I looked for the share of In replaced by Ga at which the effective electron mass of InP (zinc blende) hits 0.045 mₑ (tolerance 0.007 mₑ), using PBEsol in VASP. Runs are only available at 0, 25, 50, 75 and 100 %.

I started at 75 % and got 0.120 mₑ. Too high, but one run can't show which way to move. A second run at 50 %: 0.081 mₑ. A linear estimate from the last two runs points to about 27 %, so I ran the nearest setting, 25 %: 0.062 mₑ. Drawing a straight line through the last two results gives about 3 %. At 0 %, the closest setting, the result is 0.045 mₑ. This is within the tolerance, and the search is done.